Finding the number of layers that gives MoS2 (P6_3/mmc) a chosen ionisation energy

The question here is which number of layers brings the ionisation energy of MoS2 (P6_3/mmc) to 5.614 eV, with a tolerance of 0.040 eV. The runs were done with r2SCAN+rVV10 in VASP 6.6.1. Before these calculations, all structures had been relaxed with PBE+D3(BJ). The set of possible settings is limited to 1, 2, 3 and 5 layers.

The search begins with a run at 1 layer, which gives 6.134 eV.
Starting from an extreme setting gave a value that is too high. That leaves settings on one side only, and the next run, with 2 layers, gives 5.623 eV.
The result lies within the tolerance, and the search is done after two runs.